Which of 13 crystals that contain mercury has a volume per atom of 33.020 Å³, within 0.700 Å³? To answer this, PBE+D3(BJ) calculations in VASP were run for one candidate at a time.

For all candidates, the mean atomic mass was known beforehand:

\begin{tabular}{lrr}
\hline
candidate & structure & mean atomic mass (u) \\
\hline
SrHg & CsCl type & 144.1 \\
Ga2Hg2Se3S & P3m1 & 101.2 \\
AgHgIBr & P3m1 & 128.8 \\
GaHgO2 & P4mm & 75.6 \\
Zn2CdHgS4 & P3m1 & 71.5 \\
Cd2HgCl6 & C2/m & 70.9 \\
GaHgTe2 & P-6m2 & 131.4 \\
Hg2TeSe & R3m & 151.9 \\
HgSe & P3\_221 & 139.8 \\
Ga2Hg2TeSe3 & P3m1 & 113.1 \\
HgS & P3\_221 & 116.3 \\
CdHgAsBr & P3m1 & 117.0 \\
SrHg2SnO5 & P3m1 & 76.4 \\
\hline
\end{tabular}

For crystals that contain mercury, earlier results indicated that the volume per atom was mostly larger when the mean atomic mass was higher. Candidates were picked on that basis.

1. The first calculation, for Zn2CdHgS4, returned 22.370 Å³.
2. Too low. A higher mean atomic mass was sought, and CdHgAsBr, at 117.0 u, gave 31.809 Å³.
3. A linear estimate from the last two results placed the target near a mean atomic mass of 122.8 u. The closest candidate left was AgHgIBr, at 128.8 u, which gave 29.514 Å³.
4. Against expectation, AgHgIBr moved the result away from the target, showing that the mean atomic mass did not account for everything. The search continued. Since the value fell short of the target, SrHg was chosen for its higher mean atomic mass of 144.1 u. Its result was 30.683 Å³.
5. Below target, so the search moved to a higher mean atomic mass: Hg2TeSe (151.9 u) gave 32.330 Å³.

This crystal met the target, so the search stopped here.